Calculations with PBE, performed in VASP 6.6.1, are used to determine the strain along [0001] under uniaxial stress at which the uniaxial stress of AlGaAsN (R3m) equals 1.9 GPa to within 0.2 GPa. Within this study, a crystal can be evaluated at -1, -0.5, +0.5 and +1 % only.

A first calculation is made at −0.5 % and returns −0.9 GPa.

So far the value is too low. It is known that more stretching needs more tensile stress. The search therefore moves to +1 %, and the result is 1.8 GPa.

This value satisfies the tolerance, and the search therefore ends.